This search aims to find which of 10 films that contain lithium reaches a work function of 3.588 eV, to within 0.050 eV. The calculations use LDA in VASP, one crystal after another.

Each candidate's mean nearest-neighbour distance has been calculated before, and those values are collected below.

| candidate | crystal structure | film | mean nearest-neighbour distance (Å) |
|---|---|---|---|
| Li3Zn5Ag2(001) | – | 7 Å, Ag at the surface | 2.566 |
| LiMg2Sn(010) | Cm | 4.9 Å | 2.940 |
| Li3AlFeCoO6(010) | – | 8 Å, Fe at the surface | 1.885 |
| LiAg3(100) | I4/mmm | 3.9 Å | 2.704 |
| LiCu2Sn(10-10) | P6_3/mmc | 3.6 Å | 2.430 |
| Li3AlCoNiO6(010) | – | 8 Å, Ni at the surface | 1.884 |
| Li2TaSbN4(010) | C2/m | 4.6 Å | 2.022 |
| LiAuSn2(10-10) | P-3m1 | 14.9 Å | 2.650 |
| Li5InTl(11-20) | R3m | 11.4 Å | 2.686 |
| Li3Mg2Zn5(001) | – | 7 Å, Mg at the surface | 2.573 |

Among films that contain lithium, the mean nearest-neighbour distance and the work function tend to move in opposite directions in earlier results, so a larger mean nearest-neighbour distance points to a smaller work function. This helps decide where to look.

For Li2TaSbN4(010), the first crystal tried, the result is 4.921 eV.

Since the value is above the target, the search moves to a crystal with a larger mean nearest-neighbour distance, namely LiMg2Sn(010) (2.940 Å), which gives 3.559 eV.

That is within the tolerance, so this crystal is the one the search was looking for, found after two runs.